## Finding the biaxial strain in the (11-20) plane that gives CdSe (wurtzite) the wanted density

This entry tracks the search for the biaxial strain in the (11-20) plane that brings the density of CdSe (wurtzite) to 5.58 g/cm³, within 0.01 g/cm³, using PBEsol calculations in VASP. The available runs cover -1.6, -0.8, 0, +0.8 and +1.6 %, and nothing in between or beyond.

The first run, at 0 %, gives 5.62 g/cm³.
So far the result is too high. We know that stretching a crystal usually lowers its density, so the search moves to +0.8 %. That run gives 5.58 g/cm³.
That counts as a match for the target, and the search ends here after two runs.